The pressure at which Re (hcp) reaches the wanted mean nearest-neighbour distance

We looked for the pressure that brings the mean nearest-neighbour distance of Re (hcp) to 2.7246 Å, with a tolerance of 0.0020 Å, using PET-MAD-S 1.6 in UPET. Our choice was restricted to the settings we could actually run, which were 0, 2.5, 5 and 10 GPa.

We started at 0 GPa and got 2.7432 Å. Since pressure usually brings the atoms closer together and our value was too high, it made sense to try 5 GPa next. That run gave 2.7244 Å. This is close enough to 2.7246 Å, and we are done after two runs.